### Search among crystals that contain tellurium for a target Debye temperature

Target: Debye temperature of 152 K, tolerance 4 K. Candidates: 12 crystals that contain tellurium. Method: PET-MAD-S 1.6. Program: UPET. Calculations are made one candidate at a time.

For guidance, the previously known mean atomic mass of each candidate is listed.

\begin{tabular}{lrr}
\hline
candidate & structure & mean atomic mass (u) \\
\hline
Mg3Zn5Te8 & Pmm2 & 89 \\
Sn6Te2SeS3 & C2/m & 95 \\
CdHgTeSe & R3m & 130 \\
Cd6TeSeS4 & Cm & 84 \\
ZrRuTe & half-Heusler & 107 \\
Pb4Te2SeS & C2/m & 149 \\
Cd6Te2Se3S & C2/m & 100 \\
Zn2Hg3Te4Se & Imm2 & 132 \\
KScTe2 & R-3m & 85 \\
ZnHg3Te2Se2 & Pm & 135 \\
TaRe3Te4S4 & R3m & 115 \\
Ag2HgSnTe2S2 & Fmm2 & 107 \\
\hline
\end{tabular}

The choice is guided by earlier results for crystals that contain tellurium: in these, the Debye temperature is mostly lower where the mean atomic mass is higher. Starting with Cd6TeSeS4, the calculation yields a Debye temperature of 257 K. To lower the result, Zn2Hg3Te4Se is chosen, whose mean atomic mass is higher (132 u). Its value is 165 K. A straight line through the last two results puts the target at a mean atomic mass of about 139 u. Of the remaining candidates, ZnHg3Te2Se2 (135 u) comes nearest. It gives 153 K. This crystal is the one sought, and the search ends.